## Ge3C (P3m1): setting the in-plane stress by means of biaxial strain in the (0001) plane

The question addressed here is which biaxial strain in the (0001) plane gives Ge3C (P3m1) an in-plane stress of −1.66 GPa, with a tolerance of 0.30 GPa. The answer is obtained from GFN1-xTB calculations in tblite. Calculations are available only at the following settings: -1.6, -0.8, +0.8 and +1.6 %.

At +1.6 %, the starting point, the calculation returns 2.73 GPa.

The present value is too high. As more stretching needs more tensile stress, the appropriate next setting is +0.8 %. The calculation at this setting gives 1.41 GPa.

A straight line through the last two runs reaches the target at about −1.06 %. The nearest available setting is −0.8 %, which gives −1.48 GPa.

This result is within the tolerance, and the search ends after three runs.

The table below lists each of the runs described above in the sequence in which they were carried out.

| strain (%) | in-plane stress (GPa) |
|---|---|
| 1.6 | 2.73 |
| 0.8 | 1.41 |
| −0.8 | −1.48 |